Screening crystals of space group I-4m2 that contain oxygen for a chosen value of volume per atom

The question is which of 13 crystals of space group I-4m2 that contain oxygen reaches a volume per atom of 11.81 Å³ within 0.10 Å³. Each candidate gets its own SevenNet-l3i5 calculation in SevenNet.

The mean atomic mass is already known for every candidate and is listed below.

| candidate | mean atomic mass (u) |
|---|---|
| ZrSi2SnO8 | 33 |
| HfSi2SnO8 | 40 |
| ZrTiO4 | 34 |
| Zr2TiSiO8 | 32 |
| HfVO4 | 49 |
| TiNbO4 | 34 |
| LuNbGe2O8 | 45 |
| LaTaGe2O8 | 49 |
| ZrSiO4 | 31 |
| La2Ti3ZnO10 | 40 |
| TiSi2SnO8 | 29 |
| LaTaO4 | 64 |
| ScTaO4 | 48 |

Earlier results for crystals of space group I-4m2 that contain oxygen show that those with a higher mean atomic mass mostly have a larger volume per atom. I use this to guide the choice.

Starting with ScTaO4, I obtain a volume per atom of 13.54 Å³.

The result is too high. Next is ZrTiO4, whose mean atomic mass is lower at 34 u, and it gives 13.31 Å³.

To bring the value down I go to a lower mean atomic mass: TiSi2SnO8 at 29 u gives 10.46 Å³.

Drawing a straight line through the two most recent results, the target corresponds to a mean atomic mass of roughly 31 u. Of the candidates left, ZrSiO4 (31 u) is nearest, and its result is 11.85 Å³.

This crystal meets the target within the tolerance, and I stopped after four runs.